Which of 12 crystals of space group P-3m1 reaches a band gap of 1.165 eV, within 0.200 eV, is settled by calculation. With GLLB-SC in GPAW, the candidates are treated one at a time. The structures used here are not relaxed with the present method but had been relaxed earlier with PBEsol.

The following table lists the known mean atomic mass of every candidate.

| candidate | mean atomic mass (u) |
|---|---|
| Al2BN3 | 17.80 |
| Mg3Sb2 | 63.29 |
| ScAl3O6 | 22.19 |
| BaSr2Ti3O9 | 40.01 |
| ScTlMo2O8 | 47.44 |
| AlGa2InO6 | 37.72 |
| Mg3As2 | 44.55 |
| SnPb2Te2Se | 144.55 |
| Ca2NCl | 32.40 |
| GaIn2N3 | 56.90 |
| CaMg2N2 | 23.34 |
| CaMg2As2 | 47.71 |

Earlier results for crystals of space group P-3m1 show that those with a higher mean atomic mass mostly have a smaller band gap. This guides the choice of the next candidate.

1. The first candidate is Ca2NCl, whose band gap comes out as 4.626 eV.
2. Too high. Following the rule of thumb, we choose Mg3Sb2, whose mean atomic mass of 63.29 u is higher, and find 0.932 eV.
3. By a linear estimate the target should lie at a mean atomic mass of about 61.34 u. No remaining candidate is closer than GaIn2N3, at 56.90 u, and its result is 1.086 eV.

This crystal is therefore the one we were looking for.